Among 9 crystals of space group C2/m, we want one whose Fermi velocity comes to 5.094 ×10⁵ m/s, within 0.400 ×10⁵ m/s. Calculations run one candidate at a time with PBE in VASP.

Below is the mean nearest-neighbour distance of each candidate, as found in earlier calculations.

```
candidate  mean nearest-neighbour distance (Å)
FeCo3                                   2.4777
CoIr                                    2.5942
Cd2PdPt                                 2.8377
FeNi3                                   2.4968
Ga2InAg                                 2.9618
In2Cu                                   2.7213
AlRh                                    2.5735
Ag                                      2.9064
Co2RhRu                                 2.5747
```

Past results for crystals of space group C2/m point the way: a larger mean nearest-neighbour distance has mostly come with a higher Fermi velocity, and the choice follows from that.

We start with Ag, which gives a Fermi velocity of 13.928 ×10⁵ m/s.

Being too high, this points towards a smaller mean nearest-neighbour distance. The candidate AlRh, with a mean nearest-neighbour distance of 2.5735 Å, gives 5.071 ×10⁵ m/s.

So this is the one, and no further candidates need checking.